The question here is which of 12 crystals that contain tin has a density of 8.9 g/cm³, within 0.2 g/cm³. The density is calculated one candidate at a time with TPSS in VASP 6.6.1.

For every candidate, the mean atomic mass is already available, as shown below.

| candidate | mean atomic mass (u) |
|---|---|
| Ba2TiSnO6 (Amm2) | 54 |
| SrLiSn (P6_3/mmc) | 71 |
| MnAg2Sn (Heusler) | 97 |
| Ca3SnO (Pm-3m) | 51 |
| InAg4Au2Sn (P3m1) | 132 |
| Zr10AlIn6Sn (P-31m) | 97 |
| ZnSnN2 (R-3m) | 53 |
| Na2SnCl6 (Fm-3m) | 42 |
| Sr3Hf2SnO9 (P4/mmm) | 59 |
| SnTe (rock salt) | 123 |
| Ca2SnPbO6 (P4/mmm) | 50 |
| MgCuSn (half-Heusler) | 69 |

For crystals that contain tin, previous calculations suggest that a higher mean atomic mass usually goes together with a higher density. The search made use of this trend.

For the first candidate, InAg4Au2Sn, the calculated density is 11.6 g/cm³. This is too high, so the next candidate has a lower mean atomic mass: MnAg2Sn, with 97 u. It gives 8.9 g/cm³. This is within the tolerance of the target, so this crystal is the one that was looked for.